For Al7As4P3 (C2), the share of As replaced by Sb is sought at which the mean nearest-neighbour distance amounts to 2.43 Å, with a tolerance of 0.01 Å. Calculations with PBE in Quantum ESPRESSO serve to find it. The settings open to calculation are restricted to 0, 25, 50, 75 and 100 %.

The starting point is 75 %, for which 2.46 Å is found. Because the value is too high and the direction of the required change is not yet known, a second calculation is performed at 100 %. The result is 2.48 Å. The value moved away from the target. A run on the other side, at 50 %, follows and yields 2.45 Å. A linear estimate from the last two runs places the target at about 17 %. The run is therefore made at 25 %, the nearest available setting, and yields 2.43 Å. This value lies within the tolerance of the target, so the search is concluded after four runs.